Using the unnamed code with PBE+D3(BJ), several runs were made to find the biaxial strain in the (100) plane at which MgBe3O4 (I-42m) has a volume per atom of 7.811 Å³, allowing a difference of 0.006 Å³. It should be kept in mind that runs are possible only at -1.5, -1, -0.5 and 0 %.

The value at 0 %, the first setting tried, is 7.935 Å³. At this stage the value is too high. Since stretching a crystal usually gives it more volume, the search moved to -0.5 %, and the calculation there gave 7.895 Å³. Drawing a straight line through the last two results puts the target at about -1.55 %. The closest available setting is -1.5 %, and there the value is 7.811 Å³. With this value inside the tolerance, the search is finished.